I search for the strain along [010] under uniaxial stress at which the transverse strain of NiPdGe2 (Pmn2_1) comes to -0.5 %, accepting a deviation of 0.1 %. Each run is a PET-OMat-S calculation in UPET. For the calculations, I am limited to -2.4, -1.2, +1.2 and +2.4 %.

Starting at -1.2 %, I get 0.6 %.

So far the value is too high. From physics, a crystal that is stretched in one direction usually shrinks across it. I therefore continue with +2.4 %, and the result is -1.0 %.

I draw a straight line through the last two results. It meets the target near +1.3 %, so I run at +1.2 %, the closest setting, and get -0.5 %.

At +1.2 % I obtain -0.5 %, which is close enough to -0.5 %. The search took three runs.

Here is the full list of runs, kept in the order I ran them.

```
strain (%)  transverse strain (%)
-1.2                          0.6
2.4                          -1.0
1.2                          -0.5
```